Which of 10 crystals that contain gallium has an effective hole mass of 0.080 mₑ, within 0.020 mₑ? Candidates are calculated one by one, using PBEsol+D3(BJ) in GPAW 26.7.0. Structural relaxation was carried out separately, with PBEsol, prior to these calculations. Earlier calculations give the following values of band gap for the candidates.

| candidate | structure | band gap (eV) |
|---|---|---|
| Al2GaSb2As | Imm2 | 0.520 |
| AlGaInAs3 | Imm2 | 0.474 |
| AlGa2InO6 | R3 | 2.659 |
| AlGa2In2As4P | Cm | 0.454 |
| Al3Ga2InAs3P3 | Cm | 1.298 |
| Ga5SbAs2P2 | Cm | 0.546 |
| AlGa2AsP2 | Imm2 | 1.377 |
| GaP | zinc blende | 1.535 |
| GaAlN2 | Cm | 2.989 |
| Al3Ga3SbAs3P2 | Cm | 1.039 |

For crystals that contain gallium, previous results indicate that the effective hole mass is mostly larger where the band gap is larger. The choice of the next candidate follows this trend.

1. Starting with GaP, the effective hole mass comes out at 0.208 mₑ.
2. Being too high, this points towards a smaller band gap. The candidate Al3Ga2InAs3P3, with a band gap of 1.298 eV, gives 0.215 mₑ.
3. The result for Al3Ga2InAs3P3 moved away from the target, contrary to the rule of thumb, so the band gap is not the only factor at work. Since the value is too high, the search moves to a smaller band gap and takes Al3Ga3SbAs3P2 (1.039 eV), which yields 0.206 mₑ.
4. Since the value is too high, the search moves to a smaller band gap and takes Ga5SbAs2P2 (0.546 eV), which yields 0.108 mₑ.
5. Since the value is too high, the search moves to a smaller band gap and takes AlGaInAs3 (0.474 eV), which yields 0.089 mₑ.

That matches the target of 0.080 mₑ, so this is the crystal being looked for.